## Setting the minimum direct gap of Hf3SiO8 (P2/m) by pressure

For Hf3SiO8 (P2/m), I searched for the pressure that gives a minimum direct gap of 4.931 eV, within 0.010 eV. The runs used HSE06@PBE in GPAW 26.7.0. Before these calculations, the structures were relaxed with PBEsol. At the moment the only settings I can compute are 0, 4, 8 and 12 GPa.

The first run, at 0 GPa, gives 4.880 eV.

Since the first run already used a setting at the end of the range, there was nowhere to go but back. Its value had been too low. I moved to 4 GPa. That run gives 4.931 eV.

At 4 GPa I get 4.931 eV, which is within tolerance. That ends the search after two runs.